Aim: among 13 point defects in crystals that contain nickel, find one with a defect formation energy of 2.675 eV, within 0.100 eV. Candidates are calculated one by one with PBE in the unnamed plane-wave code. The maximum shift of a host atom of every candidate is already known from earlier calculations. The values are these.

```json
[
  {"candidate": "CoNiSi2", "crystal structure": "P2_1", "defect": "Ni-on-Co antisite, cell of 32 atoms", "max. shift of a host atom (Å)": 0.04},
  {"candidate": "Co2NiSi6", "crystal structure": "I4/mmm", "defect": "Si interstitial, cell of 46 atoms", "max. shift of a host atom (Å)": 1.97},
  {"candidate": "Ni7IrSi6Ge2", "crystal structure": "Pm", "defect": "Si-on-Ge antisite (next to 1 Ir, 5 Ni and 2 Si), cell of 32 atoms", "max. shift of a host atom (Å)": 0.07},
  {"candidate": "Al3NiCu2", "crystal structure": "P2/m", "defect": "Al vacancy (next to 4 Cu and 4 Ni), cell of 23 atoms", "max. shift of a host atom (Å)": 0.18},
  {"candidate": "LaNiSi", "crystal structure": "I4_1md", "defect": "La interstitial, cell of 31 atoms", "max. shift of a host atom (Å)": 0.53},
  {"candidate": "Ni2Pd2Si3Ge", "crystal structure": "Pm", "defect": "Ge interstitial, cell of 33 atoms", "max. shift of a host atom (Å)": 2.26},
  {"candidate": "AlNi", "crystal structure": "R-3m", "defect": "Ni-on-Al antisite, +1.6% biaxial strain in the (0001) plane, cell of 32 atoms", "max. shift of a host atom (Å)": 0.10},
  {"candidate": "Ni3Pt", "crystal structure": "Cu3Au type", "defect": "Ni vacancy, cell of 31 atoms", "max. shift of a host atom (Å)": 0.04},
  {"candidate": "VNi3", "crystal structure": "I4/mmm", "defect": "Ni-on-V antisite, cell of 36 atoms", "max. shift of a host atom (Å)": 0.03},
  {"candidate": "NiPd2IrGe2", "crystal structure": "P2_1/m", "defect": "Pd-on-Ge antisite (next to 3 Ir, 1 Ni and 5 Pd), cell of 24 atoms", "max. shift of a host atom (Å)": 0.47},
  {"candidate": "TiNi", "crystal structure": "P2_1/m", "defect": "Ni vacancy, −1.5% biaxial strain in the (010) plane, cell of 23 atoms", "max. shift of a host atom (Å)": 0.10},
  {"candidate": "Fe6Co5Ni", "crystal structure": "Pmmm", "defect": "Co vacancy (site 2 of 3), cell of 23 atoms", "max. shift of a host atom (Å)": 0.10},
  {"candidate": "MnNiP", "crystal structure": "P-62m", "defect": "Mn vacancy, cell of 26 atoms", "max. shift of a host atom (Å)": 0.05}
]
```

Earlier results suggest a rule for point defects in crystals that contain nickel. Those with a larger maximum shift of a host atom mostly show a higher defect formation energy, and the next candidate is picked accordingly.

Starting with the Al vacancy in Al3NiCu2, the result is 1.364 eV. Below the target, so the search moves to a larger maximum shift of a host atom. The La interstitial in LaNiSi, with 0.53 Å, gives 2.551 eV. That is too low, so next comes a crystal with a larger maximum shift of a host atom: the Si interstitial in Co2NiSi6, at 1.97 Å. It gives 2.650 eV. This is the crystal that was looked for, so the search ends here.